Finding the share of As replaced by Sb that gives GaB5As6 (Cm) the wanted volume per atom

At which share of As replaced by Sb does the volume per atom of GaB5As6 (Cm) reach 15.2 Å³, within 0.2 Å³? We answer this with MACE-MPA-0 calculations in MACE. Only 0, 33.3, 50, 83.3 and 100 % are available as settings for the runs.

At 100 %, the first calculation yields 20.2 Å³. Our first run sits at an extreme setting, and its value comes out too high. Only settings on one side remain, so we try 83.3 % next, which gives 19.3 Å³.

Fitting a straight line to the last two runs puts the target near 7 %. We take 0 %, the closest setting, which yields 15.2 Å³. This lies within the tolerance, so the search stops here after three runs.